Which of 10 point defects in crystals that contain aluminium has a substitution energy of -3.3 eV, within 0.1 eV? The substitution energy is calculated with PBEsol in VASP, one candidate at a time.

Earlier calculations give the change in volume per atom of each candidate, as listed below.

```
candidate    crystal structure                      defect  change in volume (%)
Al5GaAs6                  Pmm2   S-doped, cell of 24 atoms                -0.710
Al5Rh4Ir                  P4/m  Hg-doped, cell of 30 atoms                 1.914
AlN                zinc blende  Mg-doped, cell of 32 atoms                 1.478
Zr6AlSn                   Pm-3  Zn-doped, cell of 32 atoms                -0.281
AlGa3SbAs3                Amm2  Hg-doped, cell of 32 atoms                 0.900
AlGa2In3As6              P-4m2  Ge-doped, cell of 24 atoms                 0.066
TaAlNiAg                 F-43m  Co-doped, cell of 32 atoms                -0.144
AlInSbAs                   R3m  Se-doped, cell of 28 atoms                 0.962
ScAl2GaAs4              I4/mmm   O-doped, cell of 32 atoms                -1.254
Al2O3                     R-3c  Pb-doped, cell of 40 atoms                 4.567
```

Earlier results for point defects in crystals that contain aluminium link change in volume per atom and substitution energy: where the change in volume per atom is larger, the substitution energy is mostly higher. This rule guides the search.

Calculated first, Zn-doped Zr6AlSn gives a substitution energy of 0.6 eV. That lies above the target. Choosing a smaller change in volume per atom leads to O-doped ScAl2GaAs4, at -1.254 %, which gives -3.3 eV. O-doped ScAl2GaAs4 gives -3.3 eV, close enough to -3.3 eV, after two runs in all.